We look for the biaxial strain in the (010) plane at which the mean nearest-neighbour distance of Ga4AsPN2 (Pm) equals 2.1169 Å, allowing a tolerance of 0.0006 Å. The answer comes from calculations with PET-OMat-S in UPET 0.3.1. The runs were limited to 0, +0.8, +1.6 and +2.4 %, and any answer has to be chosen from among these settings.

The search starts at 0 %, and the value there is 2.1049 Å.
The value so far is too low. Since stretching a crystal usually moves its atoms apart, the next setting to try is +1.6 %, which gives 2.1134 Å.
The last two results, joined by a straight line, reach the target at about +2.26 %. Taking the nearest available setting, +2.4 %, gives 2.1173 Å.
The value is within the tolerance, which completes the search after three runs.